Identifying a crystal among crystals of three elements with a required band gap

Which of 10 crystals of three elements has a band gap of 2.12 eV, within 0.10 eV? The band gap is calculated for one candidate at a time with HSE06 in VASP. Prior to these calculations, all structures were relaxed using PBEsol.

Known values of mean atomic mass for the candidates are listed in the following table.

| candidate | mean atomic mass (u) |
|---|---|
| TaVO5 (Cmcm) | 45 |
| Cu3SbS4 (P-43m) | 55 |
| ScGa3O6 (Cm) | 35 |
| Ba3BiN (P6_3/mmc) | 127 |
| Hf2N2O (I4/mmm) | 80 |
| La2Se2O (P2_1/c) | 90 |
| Li3SbO4 (I4/mmm) | 26 |
| Na3SbSe4 (I-43m) | 63 |
| Tl3AsSe3 (R3m) | 132 |
| Hf3GeO8 (P-4m2) | 61 |

In earlier results for crystals of three elements, the mean atomic mass and the band gap mostly move in opposite directions, so that a higher mean atomic mass tends to accompany a smaller band gap. This informs the choice of candidate.

1. For the first candidate, Na3SbSe4, the band gap comes out as 1.83 eV.
2. The value lies below the target. Moving to a lower mean atomic mass, the next choice is Cu3SbS4 (mean atomic mass: 55 u), with the result 0.00 eV.
3. The result for Cu3SbS4 moved away from the target, contrary to the rule of thumb, so mean atomic mass is not all that matters. The search continues. Being too low, the last result points to a lower mean atomic mass. Li3SbO4, with 26 u, is calculated next and gives 3.51 eV.
4. From the last two results, a straight line indicates a mean atomic mass of roughly 37 u. ScGa3O6, whose mean atomic mass of 35 u is nearest among those left, gives 4.57 eV.
5. Against expectation, ScGa3O6 gives a value further from the target. Mean atomic mass evidently does not decide the outcome alone, and the search proceeds. Being too high, the last result points to a higher mean atomic mass. TaVO5, with 45 u, is calculated next and gives 2.17 eV.

This is the crystal that was sought, and the search ends here.